**The effective electron mass of crystals that contain aluminium and the search for a given value**

The question was which of 15 crystals that contain aluminium has an effective electron mass of 0.21 mₑ, within 0.04 mₑ. The effective electron mass had to be calculated with PBE in CP2K 2026.2 for one candidate at a time.

Earlier calculations provide the minimum direct gap for all of the candidates, which I list here.

```
candidate    structure  minimum direct gap (eV)
Al3AsP2           P3m1                    2.343
Al4In3As3P4        R3m                    0.741
LaScAl2O6          R32                    3.822
ScAl2N3           P3m1                    3.057
Al2Ag2TeSe3         C2                    0.993
SrHfAl2O6         Imm2                    4.103
ScAlGaBiO6          R3                    2.982
YScAlN3           C2/m                    1.257
AlGa2InS6           R3                    0.891
AlBN2            P-6m2                    2.912
AlGa2InS6           Cm                    1.022
MgHfAl2O6          R32                    3.840
Al2GaInAs3P         Pm                    0.805
Al2GaInO6           R3                    3.001
Zn3AlInO6          R3m                    1.258
```

To choose the next candidate, I relied on earlier results for crystals that contain aluminium: those with a larger minimum direct gap mostly show a larger effective electron mass. For Al2GaInAs3P, the first candidate, the result was 0.07 mₑ. As the value was too low, I moved to AlGa2InS6 (Cm), whose minimum direct gap of 1.022 eV is larger. It gave 0.19 mₑ. The search can stop here, as this crystal matches the target value, 0.21 mₑ.